### The pressure that gives Be4Te3Se (P-4m2) a chosen volume per atom

This entry finds the pressure at which the volume per atom of Be4Te3Se (P-4m2) reaches 20.1 Å³, within 0.1 Å³. Calculations with r2SCAN in VASP 6.6.1 supply each value. Runs are possible at 0, 2, 4 and 6 GPa only.

The first run, at 0 GPa, gives 21.3 Å³. So far the result is too high, and pressure lowers the volume per atom. The next run therefore uses 4 GPa and yields 20.1 Å³. With this result inside the tolerance, the search concludes after two runs.